Among 12 films with (100) faces, the one with an electron affinity of 3.727 eV, within 0.090 eV, is sought. Candidates are calculated one after another with LAK, using VASP. These calculations used structures relaxed in advance with PBEsol. The candidates and their band gaps, taken from earlier calculations, are as follows.

\begin{tabular}{lrrr}
\hline
candidate & crystal structure & film & band gap (eV) \\
\hline
HfO2(100) & P4\_2/nmc & 8.9 Å & 3.65 \\
BaCaH2Cl2(100) & – & 9 Å, Ca at the surface & 4.49 \\
AlGa2SbAs2(100) & Imm2 & 8.3 Å & 1.13 \\
Ga2InSb2P(100) & I-4m2 & 8.5 Å & 0.54 \\
SiGe5(100) & Imm2 & 8.0 Å, H-capped & 1.72 \\
SiO2(100) & rutile & 12.6 Å & 5.62 \\
ScInO3(100) & C2/m & 11.5 Å & 2.59 \\
GaInAs2(100) & Pmn2\_1 & 8.3 Å & 1.57 \\
SiGeO4(100) & P2\_1 & 4.4 Å & 5.07 \\
BaIF(100) & P4/nmm & 13.8 Å & 4.31 \\
Mg5ZnO6(100) & – & 13 Å, Mg at the surface & 3.76 \\
Al2Ga2P3Cl3(100) & – & 10 Å, P at the surface & 1.95 \\
\hline
\end{tabular}

Among films with (100) faces, earlier calculations indicate that those with a larger band gap generally have a smaller electron affinity, and the selection was made on this basis. HfO2(100) is calculated first and gives 1.742 eV. To raise the result, a candidate with a smaller band gap is selected: Ga2InSb2P(100) (0.54 eV), giving 4.055 eV. From the last two results, a linear estimate gives a band gap of roughly 0.98 eV. The nearest remaining candidate, AlGa2SbAs2(100), has 1.13 eV and gives 3.883 eV. By a straight line through the last two points, the target corresponds to a band gap of about 1.67 eV. SiGe5(100), with 1.72 eV, is the closest of the remaining crystals and gives 2.976 eV. A straight line through the last two results puts the target at a band gap of about 1.23 eV. Of the remaining candidates, GaInAs2(100) comes nearest, with 1.57 eV, and gives 3.677 eV. This crystal is therefore the one sought.